The question is which of 8 crystals of space group P-3m1 that contain oxygen has a density of 9.943 g/cm³, within 0.200 g/cm³. The density is calculated for one candidate at a time, with PBE+D3(BJ) in CP2K.

We know the mean atomic mass of each candidate in advance. The table shows these values.

```
candidate  mean atomic mass (u)
ZnH2O2                     19.9
As2O3                      39.6
CaH2O2                     14.8
CdAu2GeO4                  80.4
AlGaIn2O4                  48.8
CdAg2GeO4                  58.1
Zn6SeSO4                   47.3
MgH2O2                     11.7
```

Within crystals of space group P-3m1 that contain oxygen, crystals with a higher mean atomic mass mostly show a higher density. This comes from earlier results. It guides which candidate we try.

Zn6SeSO4 is the first candidate. It gives a density of 6.371 g/cm³.

The value lies below the target. So the next candidate should have a higher mean atomic mass. We take CdAu2GeO4, whose mean atomic mass is 80.4 u. The result is 9.876 g/cm³.

This crystal meets the target within the tolerance. No further candidates are needed.